## Finding the share of Ge replaced by Si that gives HfMn3Fe3Ge6 (P2) a chosen lattice parameter a

The aim is to find the share of Ge replaced by Si at which HfMn3Fe3Ge6 (P2) has a lattice parameter a of 4.832 Å, to within 0.007 Å. Each trial setting is calculated with PBEsol using the unnamed plane-wave code. Runs are available at 0, 16.7, 66.7, 83.3 and 100 % and at no other settings.

Starting at 16.7 %, we get a result of 4.941 Å. This is too high. With a single run we cannot tell which direction to move, so a second run is made at 83.3 %. It gives 4.851 Å. The linear estimate from the last two runs is about 97 %. The nearest setting we can use is 100 %, and it gives 4.832 Å. That is within the tolerance, and the search stops here, after three runs in total.